We want the biaxial strain in the (0001) plane at which ZnHgSeS (R3m) has a mean nearest-neighbour distance of 2.411 Å, with a tolerance of 0.001 Å. Each run is a PBEsol calculation in GPAW. Only the following settings can be used in a run: -1, -0.5, 0, +0.5 and +1 %.

At 0 %, the first run gives 2.404 Å.

At this point the result is too low. It is known that stretching a crystal usually moves its atoms apart. Applying this, the next setting is +1 %, and the run gives 2.411 Å.

This result is within the tolerance, and the search ends after two runs.